InI (Cmcm): finding the pressure for a given volume per atom

Target: a volume per atom of 32.67 Å³ for InI (Cmcm), within 0.20 Å³. Variable: pressure. Method: LDA in GPAW. The set of possible settings is fixed. It consists of 0, 1, 2, 3 and 4 GPa.

The first run is at 2 GPa. It gives 30.77 Å³.

Because pressure lowers the volume per atom and the current value is too low, the next setting to try is 0 GPa. This yields 32.76 Å³. This lies within the tolerance. The search ends.